BPO4 (I-4): pressure required for a target elastic constant C33

Runs with PBEsol in Quantum ESPRESSO 7.5 are used to locate the pressure at which the elastic constant C33 of BPO4 (I-4) equals 184.3 GPa, within 5.0 GPa. Runs can be set up at 0, 4, 8 and 16 GPa. Intermediate settings are not possible.

First run at 0 GPa: 160.1 GPa. The starting setting was the end of the available range, and its value was too low. The search can move in one direction only. Next: 4 GPa, giving 182.1 GPa. That meets the target 184.3 GPa within tolerance. Search stopped after two runs.